The question is at which biaxial strain in the (0001) plane the birefringence of ZnSiN2 (R-3m) reaches 0.2867, within 0.0050. Calculations with PBE in VASP answer it. Runs are available only at -3, -2, -1 and 0 %.

The search starts at 0 %. The result is 0.1883. The starting setting was the most extreme one available. Its value fell short of the target. Settings on the far side do not exist, so the search moved the other way. With -2 %, the value is 0.2537.

The last two runs, joined by a straight line, point to about -3.0 %. The next run is at -3 %, the nearest setting. It gives 0.2881. This is within the tolerance of the target, so the search stops.

Each run described above appears in the table below. The order is the order of computation.

| strain (%) | birefringence, extraordinary less ordinary index |
|---|---|
| 0 | 0.1883 |
| -2 | 0.2537 |
| -3 | 0.2881 |